For GdYTe2 (P-6m2), the biaxial strain in the (11-20) plane is sought at which the density equals 6.96 g/cm³ to within 0.01 g/cm³. The calculations use SevenNet-l3i5 in SevenNet. Runs can be carried out at the following settings only: -1.2, 0, +1.2 and +2.4 %.

The first run, at 0 %, gives 6.90 g/cm³. As stretching a crystal usually lowers its density, and the present result is too low, the setting −1.2 % lies on the appropriate side. Its run gives 6.95 g/cm³. Since this is within the tolerance, the search is closed, having taken two runs in total.